**Antimony-doped crystals screened for a target change in volume per atom**

There are 16 antimony-doped crystals to choose from. The aim is a change in volume per atom of 5.291 %, within 0.200 %. Candidates are calculated one after the other with r2SCAN in the unnamed plane-wave code.

Each candidate's distance to the site's neighbours is available from earlier calculations. These values appear in the table that follows.

```
candidate   crystal structure                      defect  mean distance to neighbours (Å)
MgHg3Te4                I-42m  Sb-doped, cell of 32 atoms                            2.749
RuSi                CsCl type  Sb-doped, cell of 32 atoms                            2.608
Cu2GeS3                  Imm2  Sb-doped, cell of 30 atoms                            2.506
Fe                        fcc  Sb-doped, cell of 27 atoms                            2.637
BaYAgTe3                 Cmcm  Sb-doped, cell of 36 atoms                            2.977
Na2In3AgS6               C2/m  Sb-doped, cell of 36 atoms                            2.902
CuInS2                  I-42d  Sb-doped, cell of 32 atoms                            2.651
CdAg2SiS4              Pmn2_1  Sb-doped, cell of 32 atoms                            2.496
OsAs2                    Pnnm  Sb-doped, cell of 24 atoms                            2.586
Mg2SiO4                spinel  Sb-doped, cell of 56 atoms                            2.307
Si3GeSn2N8                 Pm  Sb-doped, cell of 28 atoms                            2.032
AlGa3P4                 P-4m2  Sb-doped, cell of 32 atoms                            2.554
MgCN2                P6_3/mmc  Sb-doped, cell of 72 atoms                            2.480
Si4GeSn3                P-43m  Sb-doped, cell of 32 atoms                            2.654
CdPbSeS                   R3m  Sb-doped, cell of 28 atoms                            2.633
CoPtO2                   R-3m  Sb-doped, cell of 28 atoms                            1.999
```

For antimony-doped crystals, earlier results indicate that the distance to the site's neighbours and the change in volume per atom tend to move in opposite directions. This informs which candidate to try.

1. The search starts with Sb-doped Si4GeSn3, which gives 1.920 %.
2. Too low. We move to a smaller distance to the site's neighbours and select Sb-doped Si3GeSn2N8, with 2.032 Å. There the value is 0.089 %.
3. Contrary to the guide, Sb-doped Si3GeSn2N8 took us further from the target. Evidently the distance to the site's neighbours does not decide everything. We go on. With the value too low, Sb-doped CoPtO2 is chosen next for its smaller distance to the site's neighbours of 1.999 Å. The calculation returns 5.173 %.

This is the crystal we were looking for.